**Tuning the strain normal to the plane of LuGaAsP (Pmm2) by biaxial strain in the (010) plane**

At which biaxial strain in the (010) plane does the strain normal to the plane of LuGaAsP (Pmm2) reach -0.67 %, within 0.10 %? Calculations with PBE in SIESTA answer this. Calculations can be done at -1.6, -0.8, +0.8 and +1.6 % and at no other setting.

A first calculation at +1.6 % yields -1.26 %. It is known that a crystal that is stretched in a plane usually gets thinner across it. With the current value too low, the search continues at -0.8 %, which yields 0.74 %.

A straight line through the last two runs reaches the target at about +0.89 %. The nearest setting available is +0.8 %, which gives -0.64 %. With this value the target of -0.67 % is met, and no further run is needed.